To find which of 12 crystals of space group I4_1/amd has a maximum instantaneous d-shell moment of 1.454 μB within 0.040 μB, we run PBEsol+DMFT calculations in w2dynamics, one candidate at a time. We used crystal structures relaxed earlier with r2SCAN. DMFT describes the paramagnet at 600 K. From earlier calculations, we have the following values of maximum lasting d-shell moment for the candidates.

| candidate | max. lasting moment of a d shell (μB) |
|---|---|
| Ti2N | 0.101 |
| TiB | 0.098 |
| TiS2 | 0.000 |
| HfCuN2 | 0.022 |
| HfNiN2 | 1.735 |
| Cu4O3 | 0.840 |
| CrB | 0.167 |
| NbB2 | 0.075 |
| TiB2 | 0.035 |
| NbO2 | 0.038 |
| TiSe2 | 0.065 |
| MnB | 1.318 |

Earlier results for crystals of space group I4_1/amd show that those with a larger maximum lasting d-shell moment mostly have a larger maximum instantaneous d-shell moment, which helps guide the choice here.

The search opens with Ti2N, and its maximum instantaneous d-shell moment is 1.557 μB. With the result above the target, we try TiS2, whose maximum lasting d-shell moment of 0.000 μB is smaller. Its result is 1.460 μB. This crystal fits the target of 1.454 μB, which ends the search.